**The volume per atom of crystals that contain iodine: selection of a crystal with the wanted value**

From 11 crystals that contain iodine, a crystal with a volume per atom of 29.52 Å³, within 0.50 Å³, is to be found. Candidates are calculated singly with GFN1-xTB in tblite. For each candidate, the known mean atomic mass is given in the following table.

| candidate | mean atomic mass (u) |
|---|---|
| Cu2ICl (Pmc2_1) | 72.4 |
| CuAg3I4 (P-43m) | 111.8 |
| Ag5I4F (I4/mmm) | 106.6 |
| Cu3I2Br (Cm) | 87.4 |
| Ag2ICl (R-3m) | 94.5 |
| Ag2IBr (P4/nmm) | 105.6 |
| Ag2HgI4 (I-4) | 132.0 |
| AgI (CsCl type) | 117.4 |
| Cd2CuAg3I8 (C2) | 116.2 |
| Ag3IBr2 (P-3m1) | 101.7 |
| AgI (zinc blende) | 117.4 |

In choosing among the candidates, use is made of the observation that, for crystals that contain iodine, a higher mean atomic mass mostly goes with a larger volume per atom.

First, Ag2IBr (P4/nmm) is calculated. Its volume per atom is 27.12 Å³.

The result is too low. CuAg3I4, whose mean atomic mass is higher at 111.8 u, follows and gives 34.26 Å³.

A straight line through the last two points meets the target at a mean atomic mass of about 107.7 u. The nearest remaining crystal is Ag5I4F (106.6 u), which gives 28.07 Å³.

For the target of 29.52 Å³, the search was concluded without a result. It is inferred from the computed values and the search rule that a mean atomic mass between 106.6 u and 111.8 u would be needed. No untried candidate is found in that window. The closest computed value, 28.07 Å³, belongs to Ag5I4F.